The minimum direct gap of MgO (wurtzite) depends on the strain along [11-20] under uniaxial stress, and the task is to find the setting at which it equals 4.138 eV within 0.008 eV. All calculations use SCAN in GPAW 26.7.0. Before these calculations, the structures were relaxed with a different method, PBEsol. Runs can be carried out only at -0.8, 0, +0.8 and +1.6 %, so the answer has to be found among these settings.

At −0.8 %, the first run gives a value of 4.181 eV. The search began at one of the two extreme settings, and the value obtained there was too high. This leaves only the settings on a single side as options, and 0 % was run next. It gave 4.142 eV. The value now agrees with the target of 4.138 eV within the tolerance, and the search is complete after two runs.